### Tuning the maximum zone-centre phonon frequency without LO shift of ScAlN2 (P-4m2) by biaxial strain in the (001) plane

Target: a maximum zone-centre phonon frequency without LO shift of 652.7 cm⁻¹ (within 1.0 cm⁻¹) for ScAlN2 (P-4m2). The biaxial strain in the (001) plane is varied and each setting is calculated with PBE in VASP 6.6.1. Calculations are available only at -2.4, -1.6, -0.8 and 0 %.

A first calculation at -1.6 % yields 663.2 cm⁻¹. The value lies above the target, and a probe at -2.4 % follows to find the direction. It returns 671.8 cm⁻¹. By linear estimate from the last two runs, the target lies near -0.62 %. The run at -0.8 %, the closest setting available, gives 652.8 cm⁻¹. The result lies within the tolerance, and the search stops here.